### Controlling the volume per atom of AlBN2 (Cm) through the strain along [010] under uniaxial stress

A search was made for the strain along [010] under uniaxial stress at which the volume per atom of AlBN2 (Cm) equals 8.950 Å³ to within 0.010 Å³, using CHGNet 0.3.0 as implemented in the chgnet package. Only the settings 0, +1.5, +3 and +4.5 % can be examined, as the runs are restricted to these values.

The search begins at 0 %, where the value is 8.791 Å³.

Because stretching a crystal usually gives it more volume, a result that is too low points to the side of the range where +3 % lies, and the run at that setting gave 8.947 Å³. This lies within the tolerance, and the search ended there.